### Search among crystals of two elements for a target bulk modulus

The aim is to find, among 11 crystals of two elements, one with a bulk modulus of 49 GPa, within 2 GPa. Candidates are calculated one at a time with MEAM in LAMMPS. Values of the mean nearest-neighbour distance from earlier calculations are collected below for all candidates.

```
candidate           mean nearest-neighbour distance (Å)
CoCu3 (Cmmm)                                       2.53
CuPd3 (Cu3Au type)                                 2.69
CoNi2 (C2/m)                                       2.49
MnCo3 (P-6m2)                                      2.50
Fe4Ni (C2/m)                                       2.46
Cu2Pd5 (C2/m)                                      2.57
CoNi4 (I4/m)                                       2.49
Co4Pd (Cmcm)                                       2.48
MgAl (WC type)                                     3.02
Cu4Pt (R-3m)                                       2.56
CoCu (NiAs type)                                   2.52
```

In earlier results for crystals of two elements, crystals with a larger mean nearest-neighbour distance mostly show a lower bulk modulus, and the candidates are chosen accordingly.

1. The first candidate is Cu2Pd5, with a bulk modulus of 178 GPa.
2. Too high. Next comes MgAl, whose mean nearest-neighbour distance is larger at 3.02 Å, and it gives 50 GPa.

At 50 GPa, MgAl meets the target. In total, two runs were made.